We search 9 crystals that contain titanium for a Debye temperature of 636.9 K, within 20.0 K, calculating one candidate at a time with PET-OMat-S in UPET 0.3.1.

Previous calculations supply the mean nearest-neighbour distance for all candidates, which the table shows.

| candidate | structure | mean nearest-neighbour distance (Å) |
|---|---|---|
| TiTa2Si2 | P4/mbm | 2.525 |
| TiNb3N4 | Pmm2 | 2.194 |
| Ti2TaSiC4 | P3m1 | 1.986 |
| HfTiN2 | R3m | 2.038 |
| Ti3Mo | Fm-3m | 2.773 |
| TiNbAlMo | F-43m | 2.780 |
| TiCr3N4 | Pm-3m | 2.079 |
| TiCoAg2 | P4mm | 2.640 |
| Li3TiAl2O6 | C2/m | 1.984 |

Earlier results for crystals that contain titanium show that those with a larger mean nearest-neighbour distance mostly have a lower Debye temperature. We use this to guide the choice. First we calculate TiCoAg2, which gives a Debye temperature of 271.7 K. Too low. A smaller mean nearest-neighbour distance should help, so we try TiCr3N4 (2.079 Å) and get 706.4 K. We fit a straight line to the last two results and read off a mean nearest-neighbour distance of about 2.169 Å. Next is TiNb3N4, whose mean nearest-neighbour distance of 2.194 Å is closest. It gives 684.9 K. The last two results, on a straight line, place the target at a mean nearest-neighbour distance near 2.451 Å. TiTa2Si2 lies closest with 2.525 Å and gives 453.4 K. With a target of 636.9 K, the results and the search rule bound the mean nearest-neighbour distance below by 2.194 Å and above by 2.525 Å. No untried candidate lies within these bounds, so the search stops after four runs without a result. The closest result is that of TiNb3N4, 684.9 K.